### A screen of crystals that contain bromine by density

Calculations with PBE, run in Quantum ESPRESSO, are made one candidate at a time to find which of 8 crystals that contain bromine reaches a density of 2.844 g/cm³, within 0.100 g/cm³.

Each candidate is listed here with its mean atomic mass, which needs no new calculation.

```json
[
  {"candidate": "Cs3BrCl2 (Immm)", "mean atomic mass (u)": 92},
  {"candidate": "CsTlPb2Br6 (Pmn2_1)", "mean atomic mass (u)": 123},
  {"candidate": "Au2IBr (R3m)", "mean atomic mass (u)": 150},
  {"candidate": "Mg2PBr (P3m1)", "mean atomic mass (u)": 40},
  {"candidate": "Cd4PTe2Br (Pmm2)", "mean atomic mass (u)": 102},
  {"candidate": "CsAu2Br3 (Cmcm)", "mean atomic mass (u)": 128},
  {"candidate": "CsRb2Sn3Br9 (P-3m1)", "mean atomic mass (u)": 92},
  {"candidate": "NaBr (rock salt)", "mean atomic mass (u)": 51}
]
```

Among crystals that contain bromine, a higher mean atomic mass mostly goes with a higher density, according to earlier results. The search uses this to choose the next candidate.

First in line is NaBr, with a calculated value of 3.103 g/cm³. This is too high, so a crystal with a lower mean atomic mass is tried next: Mg2PBr, whose mean atomic mass is 40 u. It gives 2.825 g/cm³. This is the crystal that was sought, and no further candidates need to be checked.